Using VASP with PBEsol, we search for the pressure that brings the basal-plane lattice thermal conductivity at 300 K of B2SbAs (P-4m2) to 372.29 W/(m K) within 3.00 W/(m K). Runs can be carried out only at 0, 4, 8 and 12 GPa, with no intermediate settings.

A first calculation at 0 GPa returns 321.82 W/(m K). The first run used a setting at one end of the available range and gave a value below the target, so only settings on one side remain. The next run, at 4 GPa, gives 345.71 W/(m K). The last two results, joined by a straight line, meet the target at roughly 8.5 GPa. At 8 GPa, the nearest setting, the calculation yields 361.89 W/(m K). Drawing a straight line through the last two results points to about 10.6 GPa. The run at 12 GPa, closest to this, gives 372.65 W/(m K). No further adjustment is required, as this result meets the tolerance.